## Screening of crystals of space group F222 for a target formation energy

The task is to identify which of 13 crystals of space group F222 has a formation energy of -0.519 eV/atom within 0.030 eV/atom. Candidates are calculated one after another with LDA, using VASP 6.6.1.

For each candidate, the mean nearest-neighbour distance has been obtained in earlier calculations. These values are collected in the table below.

```
candidate   mean nearest-neighbour distance (Å)
ZrWSi4                                   2.5378
ZrTaSi4                                  2.5748
Al3Cd5                                   2.8511
Zn5Al3                                   2.6995
VWSi4                                    2.4804
TiVSi2Ge2                                2.5164
TiTaSi2Ge2                               2.5658
HfTaSi4                                  2.5630
HfNiSi2Ge2                               2.6410
TiWSi4                                   2.4912
ZrNiSi2Ge2                               2.6445
TiNbSi4                                  2.5241
HfWSi4                                   2.5288
```

Candidates were chosen with reference to earlier results for crystals of space group F222, which show that a larger mean nearest-neighbour distance mostly goes with a higher formation energy.

Starting with Zn5Al3, a value of 0.029 eV/atom is obtained. Since the value is too high, the search moves to a smaller mean nearest-neighbour distance. For TiWSi4, with 2.4912 Å, -0.528 eV/atom is obtained. This crystal is thus the one sought, and no further candidates were calculated. In total, two runs were made.